Searching crystals of two elements for a set minimum optical phonon frequency

We searched 12 crystals of two elements for a minimum optical phonon frequency of 309.07 cm⁻¹ within 10.00 cm⁻¹, running LDA in SIESTA on one candidate at a time.

The table below lists the volume per atom of each candidate from earlier calculations.

```
candidate     structure  volume per atom (Å³)
SrN2             I4/mmm                 14.30
RhRu3        Cu3Au type                 13.22
VB2              P6/mmm                  7.57
Bi2Se3             R-3m                 27.88
Pt2Si      antifluorite                 15.00
VZn3         Cu3Au type                 12.67
Ga2Ru            P4/mmm                 16.28
ZnO            P4_2/mnm                 11.88
Li3P             P6/mmm                 19.06
HfSe2          P6_3/mmc                 23.53
MgO            P6_3/mmc                 10.88
Al2O3              R-3c                  8.34
```

The choice was guided by earlier results for crystals of two elements: a larger volume per atom mostly went with a lower minimum optical phonon frequency.

1. The first candidate was RhRu3, with a minimum optical phonon frequency of 141.52 cm⁻¹.
2. The value fell short of the target, so we moved to a smaller volume per atom and took VB2 (7.57 Å³), which gave 488.33 cm⁻¹.
3. A linear estimate from the last two results gave a volume per atom of about 10.49 Å³. The closest remaining candidate was MgO (10.88 Å³), which gave 294.57 cm⁻¹.
4. This was too low, so the next candidate had a smaller volume per atom: Al2O3, at 8.34 Å³. It gave 307.75 cm⁻¹.

With this result the crystal was identified, and the search was complete.